We searched 9 crystals that contain carbon for one with an elastic constant C44 of 20 GPa (within 5 GPa). Candidates were calculated one after another with PET-OMat-S in UPET 0.3.1. Each candidate's formation energy had been calculated earlier. These values are given below.

```
candidate	structure	formation energy (eV/atom)
HfTi3C3N	R3m	-1.136
TiTa2WC2N2	P3m1	-0.589
InFe3C	Pm-3m	0.047
HfCrSiC	R3m	-0.316
Zr5CN4	I4/m	-1.666
NbInCS	R3m	-0.120
TaMnC	I-4m2	-0.134
ZrAl2W3C2	P3m1	-0.208
Fe3GeC2	P6_3/mmc	0.179
```

The choice followed earlier results for crystals that contain carbon, in which a higher formation energy was mostly accompanied by a lower elastic constant C44. First calculated was HfTi3C3N, with an elastic constant C44 of 175 GPa. The value was above the target. We moved to a higher formation energy and took InFe3C (0.047 eV/atom), which gave 82 GPa. This was too high, so a crystal with a higher formation energy came next: Fe3GeC2, whose formation energy is 0.179 eV/atom. It gave 17 GPa. It was within the tolerance, so this crystal was the one sought and the search stopped.